Calculations with PBEsol in CP2K were used to find the pressure that brings the lattice parameter c of Sr2TiPbO6 (P4/mmm) to 8.0561 Å within 0.0050 Å. The computed settings are restricted to 0, 1.5, 3 and 6 GPa.

Starting at 0 GPa, the calculation gives 8.1614 Å. Because pressure usually shortens the lattice parameters and the present value is too high, setting 3 GPa was taken next. It gave 8.1050 Å. A linear estimate based on the last two runs gives about 5.6 GPa. Of the available settings, 6 GPa is closest. It yields 8.0542 Å. This meets the target within the tolerance, so the search terminates.